Search over share of Au replaced by W for a given volume per atom of Au (bcc)

For Au (bcc), the share of Au replaced by W is sought at which the volume per atom equals 17.10 Å³ within 0.08 Å³. The search uses PET-OMat-S as implemented in UPET. It should be borne in mind that the workflow permits runs at 0, 25, 50, 75 and 100 % alone.

Starting at 100 % yields 16.17 Å³.

Next is 50 %, which gives 16.85 Å³. It was chosen because the first run, at an extreme of the range, gave a value below the target, so only one side of the range was left to search.

Fitting a straight line to the last two results puts the target at roughly 32 %. The closest setting that can be used is 25 %, and it gives 17.27 Å³.

None of the available settings gives a result within tolerance. The nearest is 25 %, at 17.27 Å³. The target, 17.10 Å³, lies between the results for the neighbouring settings 25 % and 50 %, and a straight line between these reaches it at about 35 %.